We want to know the pressure at which BaSrHfTiO6 (F-43m) has a lattice parameter a of 8.0086 Å, to within 0.0100 Å. The runs below were done with CHGNet 0.3.0 in the chgnet package. Results can be looked up for the settings 0, 5, 10, 15 and 20 GPa, but not for any intermediate setting.

The search begins with a run at 0 GPa. The result is 8.1626 Å.

We know that pressure usually shortens the lattice parameters. With the value too high, the next run uses 10 GPa and gives 8.0146 Å.

This is within the tolerance, so the search stops here.